I search 12 crystals that contain molybdenum for a volume per atom of 22.2 Å³, within 0.2 Å³, calculating each candidate in turn with PBE+D3(BJ) in VASP.

The mean atomic mass of all candidates is known beforehand. It is given in the following table.

```
candidate	structure	mean atomic mass (u)
VMoS4	Pmma	45.9
TiW2MoTe3Se4S	Pm	103.5
ReMoSe4	Cm	99.7
NbMoSn2S8	Pmm2	56.9
WMo3Se5S3	Pm	80.2
ZrMo2O8	P-3m1	37.4
Mo2TeSe3	Pmn2_1	92.7
NbMoSe2S2	P-6m2	68.5
NbMoN2Cl2	P-6m2	48.0
PtMoTe2Se2	P3m1	117.4
HfWMo2Te8	Pm	131.3
W3MoTe2Se6	P3m1	114.7
```

The choice follows what earlier results show for crystals that contain molybdenum, namely that the volume per atom tends to rise with the mean atomic mass.

My first run is for NbMoN2Cl2, and the result is 14.6 Å³. Below the target. A crystal with a higher mean atomic mass comes next, PtMoTe2Se2 with 117.4 u, giving 22.3 Å³. That matches the target of 22.2 Å³ within the tolerance, and I stop after two runs.